# Finding a crystal among crystals of space group Cm that contain phosphorus that has the wanted minimum optical phonon frequency

The aim is to find, among 12 crystals of space group Cm that contain phosphorus, one with a minimum optical phonon frequency of 140 cm⁻¹, within 2 cm⁻¹. We calculate the minimum optical phonon frequency for one candidate at a time with PET-OMat-S in UPET. Earlier calculations give the volume per atom of each candidate, listed below.

\begin{tabular}{lr}
\hline
candidate & volume per atom (Å³) \\
\hline
In5AsP3N & 24.57 \\
Al3Ga3As4P2 & 22.68 \\
In5As3P2 & 28.33 \\
Al5In3Bi2Sb4P2 & 30.51 \\
TaNbP4 & 16.21 \\
Ga5AsP3N & 19.27 \\
Al2GaAs2P & 22.65 \\
GaIn3P4 & 24.97 \\
Al4InAs2P3 & 22.83 \\
Ga5InAs2P4 & 22.67 \\
Al5AsP3N & 18.78 \\
Al2Ga4As3P3 & 22.25 \\
\hline
\end{tabular}

Since earlier results for crystals of space group Cm that contain phosphorus show a larger volume per atom mostly going with a lower minimum optical phonon frequency, the search follows that pattern when choosing candidates.

First up is Al3Ga3As4P2. Its minimum optical phonon frequency comes out at 66 cm⁻¹. The result is below the target, so the next candidate should have a smaller volume per atom. TaNbP4, with 16.21 Å³, comes out at 139 cm⁻¹. That fits, so the search stops with this crystal.